Calculations with rev-vdW-DF2 in VASP tell us at which biaxial strain in the (001) plane the density of Ge4TeSeS2 (Pm) equals 4.99 g/cm³ within 0.01 g/cm³. Only the settings -1, 0, +1 and +2 % are available for a run, and the search stays within them.

A first run at 0 % returns 4.92 g/cm³. At this point the value is too low. The next run uses -1 %, because stretching a crystal usually lowers its density, and it gives 5.00 g/cm³. The search ends here, since the result matches 4.99 g/cm³ within the tolerance. Between the runs, the value would equal 4.99 g/cm³ exactly at about -0.88 %.